Finding the biaxial strain in the (111) plane that gives MgSe (rock salt) the wanted density

For MgSe (rock salt), we search for the biaxial strain in the (111) plane that gives a density of 4.104 g/cm³, within 0.010 g/cm³. Each run uses PBEsol in VASP. We pick the answer from -1.2, 0, +1.2 and +2.4 %, because those are the only settings we can run.

We begin with −1.2 %, which gives 4.316 g/cm³. The current value is too high. Physics tells us that stretching a crystal usually lowers its density. On that basis we pick 0 % next and get 4.244 g/cm³. The linear estimate from the last two runs points to about +2.3 %, so we run the nearest setting, +2.4 %, and get 4.105 g/cm³. The result falls within the tolerance, and we stop after three runs.

For reference, the next table shows each run from this page in the order in which it was made.

```
strain (%)	density (g/cm³)
-1.2	4.316
0	4.244
2.4	4.105
```